# Searching crystals of three elements for a given band gap

This entry searches 10 crystals of three elements for a band gap of 1.15 eV within 0.20 eV, calculating one candidate at a time by HSE06@PBE in GPAW 26.7.0. The structures used here had been relaxed beforehand with PBEsol, not with the method of the calculations themselves. The mean atomic mass of each candidate is already known and is listed below.

| candidate | structure | mean atomic mass (u) |
|---|---|---|
| Al3BiAs2 | I-4m2 | 73 |
| Ga3InN4 | Pm | 48 |
| Ca4Sb2Se | P-6m2 | 69 |
| Na3YCl6 | R-3 | 37 |
| CdPtF6 | R-3 | 53 |
| CaZnO2 | R-3m | 34 |
| K2BrCl | R-3m | 48 |
| AlInO3 | R3c | 38 |
| CsNaH2 | R-3m | 39 |
| Cd3Se2S | Imm2 | 88 |

The choice is guided by a trend seen earlier for crystals of three elements. Where the mean atomic mass is higher, the band gap is mostly smaller. Beginning with Ca4Sb2Se, I get 1.80 eV. To bring the value down I take Al3BiAs2, whose mean atomic mass of 73 u is higher. It yields 1.27 eV. The search is complete after two runs, since this is the crystal sought.